This part of the data set asks at which biaxial strain in the (11-20) plane the mean nearest-neighbour distance of TaSiGe (P3_212) reaches 2.654 Å, within 0.003 Å. The answer comes from calculations with PBE in CP2K. Within this data set, results can only be looked up at -1, 0, +1 and +2 %.

Starting at 0 %, the calculation gives 2.634 Å.

We know that stretching a crystal usually moves its atoms apart. With the value so far too low, the next run is placed at +1 %. It gives 2.654 Å.

Since this falls within the tolerance, the search is complete.